### Locating a crystal of specified minimum direct gap among films that contain phosphorus

The 13 films that contain phosphorus considered here are calculated one at a time with LDA in SIESTA, until one gives a minimum direct gap of 1.188 eV within 0.080 eV. The table below lists the mean nearest-neighbour distance for each candidate, taken from earlier calculations.

```
candidate            crystal structure                     film  mean nearest-neighbour distance (Å)
Y3P3S2O10(100)                       –   10 Å, S at the surface                                 1.72
Na3P(0001)                    P6_3/mmc                    4.4 Å                                 2.81
Y3P3Se2O10(100)                      –  10 Å, Se at the surface                                 1.74
Ca4SbPO(100)                      I4mm                    9.1 Å                                 2.49
AlP(11-20)                    wurtzite                    9.7 Å                                 2.33
Ga3AsP2(010)                      Imm2                   17.5 Å                                 2.36
NaSnP(11-20)                    P6_3mc                    7.7 Å                                 2.63
Ga3As2P(11-20)                    P3m1                    7.9 Å                                 2.38
Al2Ga2In2As3P3(100)                  –    8 Å, P at the surface                                 2.41
Ba2PCl(11-20)                     R-3m                    9.1 Å                                 3.02
Al4PN3(11-20)                     P3m1                    6.5 Å                                 1.88
InP(10-10)                    wurtzite                   10.9 Å                                 2.50
YPO4(100)                            –   10 Å, O at the surface                                 1.66
```

In earlier results for films that contain phosphorus, those with a larger mean nearest-neighbour distance have mostly shown a smaller minimum direct gap. The search makes use of this. AlP(11-20) is taken first. Its minimum direct gap is 1.843 eV. The result exceeds the target. The next candidate is therefore NaSnP(11-20), whose mean nearest-neighbour distance is larger at 2.63 Å, and it yields 1.009 eV. Drawing a straight line through the two latest results gives a mean nearest-neighbour distance of roughly 2.57 Å. InP(10-10), with 2.50 Å, is nearest among those remaining and returns 1.087 eV. A linear estimate from the last two results places the target near a mean nearest-neighbour distance of 2.33 Å. The closest remaining candidate is Ga3AsP2(010), at 2.36 Å, which yields 1.464 eV. The straight line through the two most recent results meets the target at a mean nearest-neighbour distance of about 2.46 Å. Nearest of the rest is Ca4SbPO(100), at 2.49 Å, with a result of 0.635 eV. From the last two results, a linear estimate suggests a mean nearest-neighbour distance of about 2.40 Å. The remaining candidate nearest to this is Al2Ga2In2As3P3(100) (2.41 Å), giving 1.190 eV. With 1.190 eV, Al2Ga2In2As3P3(100) satisfies the target of 1.188 eV, after six runs.